Adjusting the biaxial strain in the (11-20) plane to obtain a given mean nearest-neighbour distance in AlW2N (P6_3/mmc)

To find the biaxial strain in the (11-20) plane for which the mean nearest-neighbour distance of AlW2N (P6_3/mmc) is 2.307 Å (within 0.002 Å), I ran a series of PBE calculations in the unnamed plane-wave code. Only -3, -2, -1 and 0 % can be used as settings.

At 0 %, the first calculation yields 2.341 Å. The value so far is too high. Since stretching a crystal usually moves its atoms apart, I moved to -2 %, which gave 2.307 Å. That is close enough to the target of 2.307 Å, and no further runs were needed.